Goal: find the pressure at which the lattice parameter c of CoB (Pnma) equals 3.8613 Å to within 0.0030 Å. Method: r2SCAN calculations in VASP 6.6.1. The available settings are 0, 2.5, 5 and 10 GPa. Values between them cannot be run.

Run 1 is at 0 GPa and gives 3.8858 Å.

At this point the result is too high. It is known that pressure usually shortens the lattice parameters. Applying this, the next setting is 2.5 GPa, and the run gives 3.8779 Å.

A linear estimate from the last two runs puts the target near 7.8 GPa. We use the closest available setting, 10 GPa. It gives 3.8553 Å.

The results at 2.5 GPa and 10 GPa enclose the target. A run at 5 GPa, between them, gives 3.8701 Å.

Here the search stops without success. The closest result is 3.8553 Å, from 10 GPa. It is one of two neighbouring settings, 5 GPa and 10 GPa, whose results lie on either side of the target of 3.8613 Å. Neither is within the tolerance. A straight line between these two results meets the target at about 8.0 GPa.